**Search across crystals of space group P-62m for a given band gap**

Which of the 8 crystals of space group P-62m has a band gap of 6.301 eV, to within 0.200 eV? The band gap is calculated for one candidate at a time with G0W0@PBE in VASP. These calculations start from structures that had already been relaxed with r2SCAN. For all candidates, the mean atomic mass is available in advance:

| candidate | mean atomic mass (u) |
|---|---|
| Sr2H3NO6 | 24.02 |
| NaCaP | 31.35 |
| Ca2H3NO6 | 16.10 |
| CaLiP | 26.00 |
| Ca2AsH3O6 | 21.17 |
| Ba2H3NO6 | 32.31 |
| NaS | 27.52 |
| Y3CF5 | 41.52 |

For crystals of space group P-62m, earlier calculations indicate that a smaller band gap mostly accompanies a higher mean atomic mass. The candidates are ranked accordingly. The first candidate is NaS, with a calculated band gap of 2.958 eV. As the value falls short of the target, a crystal with a lower mean atomic mass is chosen next. This is Ca2H3NO6, at 16.10 u, and the result is 6.278 eV. That matches the target within the tolerance, and the search stops.